**Searching over the biaxial strain in the (001) plane for a target maximum atomic spin moment in La2AlCo2As (P4mm)**

We wish to determine the biaxial strain in the (001) plane that brings the maximum atomic spin moment of La2AlCo2As (P4mm) to 0.58 μB, to within 0.01 μB. The calculations are made in Quantum ESPRESSO with PBEsol. It should be mentioned that the crystal structures were taken from an earlier relaxation with PBE. The calculations can be carried out only at the following settings: 0, +0.5, +1 and +1.5 %.

We begin at +0.5 % and obtain 0.62 μB. So far the result is too high. To find out which direction lowers it, we try 0 % and obtain 0.58 μB. The value agrees with the target of 0.58 μB within the tolerance, which concludes the search after two runs.